Using PET-OMAD-S in UPET 0.3.1, we calculate the bulk modulus of candidates from a set of 11 crystals that contain titanium, one at a time, until one lies within 5.00 GPa of 224.45 GPa.

Here are the formation energies of the candidates, all from earlier calculations.

\begin{tabular}{lr}
\hline
candidate & formation energy (eV/atom) \\
\hline
TiAlPt2 (P4mm) & -0.829 \\
Ti4AlGaC2 (P-3m1) & -0.797 \\
Ti3SiC2 (P6\_3/mmc) & -0.930 \\
Ti2NbAl5 (P4/mmm) & -0.361 \\
TiMoN (I-4m2) & -0.975 \\
Ti3CN2 (Immm) & -1.667 \\
ZrHf2TiN4 (P2/m) & -1.928 \\
TiAlAu2 (Heusler) & -0.479 \\
Zr3Ti4N7 (C2/m) & -1.914 \\
ZrTiC2 (P4/mmm) & -0.834 \\
TiSi2 (Fddd) & -0.671 \\
\hline
\end{tabular}

The choice is guided by what earlier results show for crystals that contain titanium: where the formation energy is higher, the bulk modulus is mostly lower.

The first candidate is TiSi2, and its bulk modulus comes out as 138.23 GPa. To bring the result up, we choose Ti3CN2, whose formation energy of -1.667 eV/atom is lower. Its result is 273.71 GPa. We are above the target. The next crystal, TiMoN, has a higher formation energy (-0.975 eV/atom) and gives 219.71 GPa. This is the one we were looking for, found after three runs.